# Finding the biaxial strain in the (0001) plane at which SiC (R3m) reaches a target density

The question addressed here is which biaxial strain in the (0001) plane brings the density of SiC (R3m) to 3.17 g/cm³, to within 0.01 g/cm³, and it is answered by a series of PET-OMat-S calculations with UPET 0.3.1. Runs are available at -0.8, 0, +0.8 and +1.6 % and at no other setting.

A first calculation at +1.6 % gives a value of 3.08 g/cm³.

As the current result is too low and stretching a crystal usually lowers its density, the search continues on the side this indicates, with 0 %. That run gives 3.17 g/cm³.

This lies within the tolerance around the target of 3.17 g/cm³, so the search ends here after two runs.